This search goes through 8 films that contain aluminium looking for a minimum direct gap of 1.82 eV within 0.07 eV. The minimum direct gap of each candidate comes from a separate PBE calculation in VASP 6.6.1.

Each candidate's mean nearest-neighbour distance is known from previous calculations and is listed below.

| candidate | crystal structure | film | mean nearest-neighbour distance (Å) |
|---|---|---|---|
| Al3Ga2Sb4As(11-20) | R3m | 6.5 Å | 2.62 |
| Al2O3(001) | C2/m | 22.0 Å | 1.79 |
| RbAlO2(010) | Pna2_1 | 4.0 Å | 1.97 |
| Sc5AlN6(100) | C2/m | 6.7 Å | 2.14 |
| Sc2AlN3(10-10) | P-3m1 | 5.4 Å | 1.94 |
| Al4SbAs3(11-20) | R3m | 8.3 Å | 2.49 |
| Al2Ga3As3P2(100) | Imm2 | 4.0 Å | 2.35 |
| AlGa2Sb2As(100) | Imm2 | 4.3 Å | 2.55 |

Previous results for films that contain aluminium show minimum direct gap mostly decreasing as mean nearest-neighbour distance increases, so the candidates are chosen with that in mind. First up is Sc5AlN6(100). The calculation gives a minimum direct gap of 0.47 eV. Since we fell short, the next choice is Al2O3(001), with a smaller mean nearest-neighbour distance of 1.79 Å. Its result is 2.80 eV. A straight line through the last two results puts the target at a mean nearest-neighbour distance of about 1.94 Å. Of the candidates left, Sc2AlN3(10-10) comes nearest with 1.94 Å, and it gives 1.84 eV. Sc2AlN3(10-10) comes out at 1.84 eV, close enough to 1.82 eV. That completes the search in three runs.